Setting the Fermi velocity of NiTeSe (P3m1) by strain along [0001] under uniaxial stress

For NiTeSe (P3m1), the strain along [0001] under uniaxial stress is varied until the Fermi velocity equals 5.44 ×10⁵ m/s within 0.01 ×10⁵ m/s. Each run is a PBEsol calculation in GPAW. Calculations can be carried out for -1, 0, +1 and +2 % only, and at no other setting.

At +1 %, the first result is 5.48 ×10⁵ m/s.

Too high. To establish the direction, the next run is at +2 %, which gives 5.44 ×10⁵ m/s. The result meets the target of 5.44 ×10⁵ m/s within tolerance. The search ends after two runs.